Target: a minimum direct gap of 0.92 eV for InAlN2 (P3m1), within 0.01 eV, reached by adjusting the biaxial strain in the (0001) plane. Method: PBE, in FLEUR. The possible settings for a run are limited to -2, -1, 0, +1 and +2 %, so the answer has to be found among these values.

Run 1 is made at -1 %. It gives 0.84 eV. The value lies below the target, and a single point does not tell the direction, so we try 0 % next and obtain 0.88 eV. A linear estimate from the last two points puts the target near +1.0 %, so the run is made at +1 %, the closest setting available, and gives 0.90 eV. A straight line through the last two runs reaches the target at about +2.0 %. The nearest available setting is +2 %, which gives 0.92 eV. That is within the tolerance, and no further run is needed.

Each run mentioned above appears once in the table below, in the order of execution.

\begin{tabular}{lr}
\hline
strain (\%) & minimum direct gap (eV) \\
\hline
-1 & 0.84 \\
0 & 0.88 \\
1 & 0.90 \\
2 & 0.92 \\
\hline
\end{tabular}